**Maximum zone-centre phonon frequency without LO shift screening across crystals of three elements**

Among 11 crystals of three elements, I searched for a maximum zone-centre phonon frequency without LO shift of 737 cm⁻¹ within 20 cm⁻¹, running SevenNet-l3i5 in SevenNet 0.13.0 for one candidate at a time.

Known volumes per atom from earlier calculations, per candidate:

\begin{tabular}{lrr}
\hline
candidate & structure & volume per atom (Å³) \\
\hline
ZnBi2O6 & P4\_2/mnm & 13.506 \\
La3SnO & Pm-3m & 26.050 \\
LiCuBr2 & P4/mmm & 19.912 \\
VGaO4 & Cmmm & 10.291 \\
HfSi5Ge6 & C2 & 22.735 \\
AlInP2 & R3m & 23.436 \\
Sc5Al2As7 & C2/m & 20.146 \\
CoNiPt2 & Pmmm & 13.432 \\
Cu4NF & P-43m & 12.908 \\
TaFe2W & Heusler & 13.995 \\
MgCo6Si6 & P6/mmm & 11.977 \\
\hline
\end{tabular}

For crystals of three elements, previous results show a trend: larger volume per atom, mostly lower maximum zone-centre phonon frequency without LO shift. The choice of candidates follows it.

1. Starting with HfSi5Ge6, the maximum zone-centre phonon frequency without LO shift comes out as 361 cm⁻¹.
2. That is below target. Next is Cu4NF, with a smaller volume per atom of 12.908 Å³. Result: 609 cm⁻¹.
3. The result is too low. VGaO4, whose volume per atom is 10.291 Å³ and so smaller, gives 748 cm⁻¹.

This crystal meets the target within the tolerance. Total: three runs.